Which of 16 films that contain vanadium reaches a density of states near the Fermi level of 0.789 states/eV per atom? A deviation of up to 0.040 states/eV per atom is accepted. The candidates are calculated one after the other, using PBEsol in VASP 6.6.1. The following table gives the mean nearest-neighbour distance of the candidates. These values come from earlier calculations.

```
candidate      crystal structure                    film  mean nearest-neighbour distance (Å)
Ti2VC2N(110)                I4mm                   6.3 Å                                2.038
VO2(100)                  rutile                   9.1 Å                                1.829
NbVC2(11-20)               P-6m2                   4.5 Å                                1.872
NbVN2(11-20)                P3m1                   7.7 Å                                1.893
TiVCN(11-20)                 R3m                   4.4 Å                                1.988
HfVNiSi2(100)              I-4m2                   3.7 Å                                2.396
VN(11-20)               wurtzite                   8.9 Å                                1.847
VBe2(10-10)             P6_3/mmc                  11.3 Å                                2.208
TiVSi(001)                     –   7 Å, V at the surface                                2.509
VWSi4(0001)                    –   8 Å, W at the surface                                2.469
TaVN2(100)                  Imm2                   7.1 Å                                2.041
VSb2(101)                 I4/mcm                   8.4 Å                                2.610
VPd3(100)                 I4/mmm                   7.6 Å                                2.576
Ti2V7(111)                     –  8 Å, Ti at the surface                                2.484
ZrVC2(001)                     –   9 Å, V at the surface                                2.060
Ti2VC3(001)                 Immm                   4.5 Å                                2.068
```

Among films that contain vanadium, a larger mean nearest-neighbour distance mostly goes with a higher density of states near the Fermi level. Earlier results show this. The search uses it as a guide. The search starts with VBe2(10-10). The calculated density of states near the Fermi level is 0.632 states/eV per atom. The last result is too low. A crystal with a larger mean nearest-neighbour distance is next. This is VWSi4(0001), with a mean nearest-neighbour distance of 2.469 Å. It gives 0.565 states/eV per atom. Against expectation, VWSi4(0001) moved the result away from the target. The mean nearest-neighbour distance does not explain everything. Since the value is too low, VSb2(101) follows. Its mean nearest-neighbour distance of 2.610 Å is larger. The calculation gives 0.812 states/eV per atom. This crystal matches the target of 0.789 states/eV per atom. The search is complete after three runs.